Target mean nearest-neighbour distance for SiGe9 (I-4m2): search over shear strain between [001] and [110]

Calculations with PET-OMAD-S in UPET 0.3.1 are used to determine the shear strain between [001] and [110] at which the mean nearest-neighbour distance of SiGe9 (I-4m2) equals 2.4347 Å, within 0.0006 Å. Runs can be performed at 0, +1.12, +2.25 and +3.38 %, and at no other setting.

The search starts at 0 %, with a result of 2.4391 Å.

The first run used the extreme setting at one end of the available range, and its value was already too high. Only settings on one side of it could therefore bring the value down, and the next run used +1.12 %, which gave 2.4349 Å. This meets the target within the tolerance. In total, two runs were needed.